Using PBE in VASP, the mean nearest-neighbour distance is calculated for candidates from 13 crystals of space group Pm in turn until one lies within 0.030 Å of 2.610 Å.

For each candidate, the mean atomic mass is available in advance:

```
candidate      mean atomic mass (u)
Al2Ga3InP6                    46.98
PtIrRu2Si4                    87.72
Au2P3TeI2                    108.53
Si3GeSnC3                     38.95
Zn6Hg4Te5Se4S                109.03
Y4Sc2AlInN8                   43.71
Zn2PbSb                      114.93
ZrTi3Si4                      43.40
Cu3Au2PdSn2                  116.05
La2LuAlO6                     57.58
Ta3SbSe10                    103.88
YNbZnPd                       88.40
MnCoBi3Sb                    143.76
```

Earlier results for crystals of space group Pm show that those with a higher mean atomic mass mostly have a larger mean nearest-neighbour distance. This guides the choice of the next candidate. Starting with La2LuAlO6, the result is 2.033 Å. The result is too low, so the next candidate has a higher mean atomic mass: MnCoBi3Sb, at 143.76 u. It gives 2.630 Å. This is within the tolerance. The search ends after two runs with this crystal.